Locating a crystal with a set band gap among crystals that contain fluorine

Among 17 crystals that contain fluorine, one with a band gap of 4.8 eV (tolerance 0.2 eV) is sought. Candidates are calculated one by one using r2SCAN+D4 in VASP.

For guidance, the mean atomic mass of each candidate is known and tabulated here.

| candidate | mean atomic mass (u) |
|---|---|
| HgF (I4/mmm) | 109.8 |
| BaClF (P4/nmm) | 63.9 |
| Rb3TeF (Pm-3m) | 80.6 |
| CsKH2F4 (I422) | 31.3 |
| LiF (rock salt) | 13.0 |
| NaHF2 (R-3m) | 15.5 |
| RbCdCO3F (P-6m2) | 39.6 |
| MgF2 (CdI2 type) | 20.8 |
| NaCdCO3F (P-6m2) | 30.6 |
| KCaF3 (cubic perovskite) | 27.2 |
| NaF (rock salt) | 21.0 |
| AgHF2 (R-3m) | 36.7 |
| KCdF3 (cubic perovskite) | 41.7 |
| LuF3 (ReO3 type) | 58.0 |
| SrF2 (fluorite) | 41.9 |
| SrHF (half-Heusler) | 35.9 |
| Na3TeF (Pm-3m) | 43.1 |

The choice of candidates follows a trend seen earlier for crystals that contain fluorine. Where the mean atomic mass is higher, the band gap is mostly smaller.

First candidate: AgHF2. Calculated band gap: 1.9 eV. This is too low, so a crystal with a lower mean atomic mass is next: LiF, with 13.0 u. It gives 10.7 eV. Linear estimate from the last two points: mean atomic mass about 28.9 u. The closest remaining candidate is KCaF3, at 27.2 u, which yields 7.1 eV. A straight line through the two latest points meets the target near a mean atomic mass of 36.3 u, so SrHF (35.9 u) is chosen. Result: 4.9 eV. The search ends here with this crystal. Total: four runs.